Determination of the biaxial strain in the (001) plane at which Ta5NbN3 (Cm) attains a target density

The question addressed was at which biaxial strain in the (001) plane the density of Ta5NbN3 (Cm) attains 14.569 g/cm³, within 0.020 g/cm³. It was answered by LDA calculations performed with SIESTA. Runs are available at -1, 0, +1 and +2 % only.

The starting point was -1 %, for which 15.065 g/cm³ was found. A value that is too high has been obtained up to this point. Since stretching a crystal usually lowers its density, the setting 0 % is selected next, and the result is 14.892 g/cm³. Drawing a straight line through the last two points yields about +1.9 % for the target. The next run was therefore performed at +2 %, giving 14.572 g/cm³. This lies within the tolerance, and the search is ended.